Finding the thickness of a film with (101) faces that gives GeO2 (rutile) a target band gap

The search looks for the thickness of a film with (101) faces that brings the band gap of GeO2 (rutile) to 5.355 eV within 0.090 eV, using HSE06@PBE calculations in GPAW. Crystal structures come from a prior relaxation with r2SCAN. Only the settings 4.8, 7.3, 9.7 and 12.1 Å are available for runs.

Run 1 at 9.7 Å: 3.680 eV. The result lies below the target, and a single run gives no direction. The run at 4.8 Å gives 5.356 eV. This meets the target 5.355 eV within the tolerance. The search ends here, after two runs.